For AlGa2BAs4 (Pm), the strain along [100] under uniaxial stress is varied until the volume per atom comes within 0.01 Å³ of 21.12 Å³, with each setting calculated in VASP 6.6.1 at the PBE level. The available settings are limited to -1.5, -0.75, 0, +0.75 and +1.5 %, and no runs are possible at other values.

A first calculation at +0.75 % yields 21.05 Å³. The next setting is +1.5 %, since the value so far is too low and stretching a crystal usually gives it more volume. The run with +1.5 % returns 21.12 Å³. The target is thereby met within the tolerance, so no further runs are made.